# Identification of a crystal with a specified Young's modulus among crystals of space group P-43m

Among 9 crystals of space group P-43m, a crystal with a Young's modulus of 105.12 GPa (tolerance 3.00 GPa) was sought. Each candidate was calculated in turn with PET-MAD-S 1.6+D3(BJ) in UPET. From earlier calculations, the volume per atom was available for every candidate:

| candidate | volume per atom (Å³) |
|---|---|
| Al4As3P | 21.986 |
| CuAg3Br4 | 27.613 |
| Hg4Te3Se | 33.448 |
| GaIn3P4 | 23.912 |
| Hg4TeSe3 | 30.630 |
| NbAg3S4 | 27.178 |
| Ga3InSb4 | 29.910 |
| Cd4Te3Se | 32.981 |
| Ga3InP4 | 21.233 |

Previous results for crystals of space group P-43m had shown that a larger volume per atom was mostly accompanied by a lower Young's modulus, and the next pick was based on this.

A first calculation for Ga3InSb4 returned 65.76 GPa.

Since the value fell short of the target, NbAg3S4 was chosen for its smaller volume per atom of 27.178 Å³. The result was 33.96 GPa.

The rule of thumb failed for NbAg3S4, whose result moved further from the target. The volume per atom was clearly not the only influence, and the search proceeded. With the result too low, the search moved to a smaller volume per atom: Ga3InP4 (21.233 Å³), which gave 112.07 GPa.

A linear estimate from the last two results placed the target near a volume per atom of 21.762 Å³. The closest remaining candidate, Al4As3P at 21.986 Å³, returned 105.96 GPa.

This crystal fulfilled the target, 105.12 GPa, and the search ended after four runs.